**Matching a wanted volume per atom across crystals of space group Cmm2**

We search 15 crystals of space group Cmm2 for a volume per atom of 14.025 Å³, allowing 0.700 Å³. One candidate at a time is calculated with PBE in GPAW 26.7.0. Each candidate comes with its mean atomic mass, which is already known:

| candidate | mean atomic mass (u) |
|---|---|
| ZrHfTi2Se8 | 83.1 |
| Ti2NbMoC4 | 41.6 |
| Hf2NbMoC4 | 74.2 |
| AlGa3As2P2 | 56.0 |
| ReMo | 141.1 |
| Zn3CdSe2S2 | 66.3 |
| HfTiV2O8 | 38.0 |
| TaCu3Te2S2 | 86.4 |
| ZnCd3Te2S2 | 90.2 |
| AlGa3P2N2 | 40.8 |
| Ga3InSb2As2 | 89.7 |
| Si3Ge2C3 | 33.2 |
| ZrSn2Pb3O9 | 72.9 |
| Si5GeSn2 | 56.3 |
| CdHg3Te2Se2 | 140.9 |

The choice of candidate rests on a trend from earlier results for crystals of space group Cmm2. Those with a higher mean atomic mass mostly show a larger volume per atom.

The first candidate is TaCu3Te2S2, with a volume per atom of 24.264 Å³.

Above the target: the next choice is AlGa3P2N2, with a lower mean atomic mass of 40.8 u, giving 16.029 Å³.

The value exceeds the target. A crystal with a lower mean atomic mass is next, Si3Ge2C3 with 33.2 u, and it gives 13.629 Å³.

Its value matches the target of 14.025 Å³ within the tolerance, so this is the crystal we were looking for.